### Search among sheets that contain lead for a target energy above the bulk

This search looked among 11 sheets that contain lead for one with an energy above the bulk of 0.477 J/m², within 0.010 J/m². Candidates were calculated one after another using PET-OMat-S+D3(BJ) in UPET 0.3.1.

The table below lists the mean nearest-neighbour distance of the candidates, taken from earlier calculations.

```
candidate	form	mean nearest-neighbour distance (Å)
SiPbAs2	single layer	2.4624
CdPbTe2	3 layers	2.8915
ZnPbTe2	3 layers	2.7581
SiPbN2	2 layers	1.8924
MgPb3I8	2 layers	3.1055
PbI2	2 layers	3.2407
Sn3PbO4	single layer	2.2296
HgPbTe2	2 layers	2.8939
SnPbI4	3 layers	3.1997
CaPb3I8	2 layers	3.1774
TiPbI3Cl3	single layer	2.5962
```

Earlier results for sheets that contain lead showed that those with a larger mean nearest-neighbour distance mostly had a lower energy above the bulk. This guided the choice of candidates.

The search started from TiPbI3Cl3, which gave 0.182 J/m². The value fell short of the target, so the search moved to a smaller mean nearest-neighbour distance, taking SiPbN2 (1.8924 Å). It gave 0.476 J/m². The value was within the tolerance, so this crystal was taken as the result of the search.